The aim was to find the biaxial strain in the (001) plane at which the maximum zone-centre phonon frequency without LO shift of Zn3TeS2 (I-4m2) reached 448.4 cm⁻¹, within 0.9 cm⁻¹. Calculations with Stillinger-Weber in LAMMPS 22 Jul 2025 were used. Runs were possible only at -4.5, -3, -1.5 and 0 %.

Run 1 was made at 0 % and gave 442.4 cm⁻¹. Run 1, at the end of the range, fell short of the target. The search therefore continued on the one remaining side with −1.5 %, which gave 447.8 cm⁻¹. The tolerance was met at this point, and the search for 448.4 cm⁻¹ was complete.